We want to find the biaxial strain in the (100) plane at which GaIn2SbAs2 (Cm) has a mean nearest-neighbour distance of 2.6104 Å, with a tolerance of 0.0010 Å. To do this, we run PET-OMat-S calculations in UPET at several settings. Keep in mind that the search is limited to the settings -0.8, 0, +0.8 and +1.6 %, because runs can only be carried out at these.

Our first calculation is at 0 %. The result is 2.6024 Å. The result so far is too low. Since stretching a crystal usually moves its atoms apart, the next setting should lie on the side that corrects this, so we ran +1.6 %, which gave 2.6179 Å.

From a linear estimate based on the last two runs, about +0.83 % should reach the target. The closest setting available is +0.8 %, giving 2.6101 Å. The value is within the tolerance, which completes the search after three runs.